## Finding the share of F replaced by Br that gives NaF (rock salt) a chosen Poisson's ratio

This section looks for the share of F replaced by Br that gives NaF (rock salt) a Poisson's ratio of 0.208, allowing a tolerance of 0.002. The calculations were carried out with vdW-DF-cx in SIESTA 5.4.2. For this part of the report, the only settings that could be modelled were 0, 25, 50, 75 and 100 %.

The first run, at 50 %, gives 0.240. As the value is too high and the right direction is not yet known, the next run was at 25 %. It gives 0.225. Since the last step did not go far enough, the next run was at 0 %, further on. The result is 0.208. This is close enough to 0.208 to meet the tolerance, and so the search ended.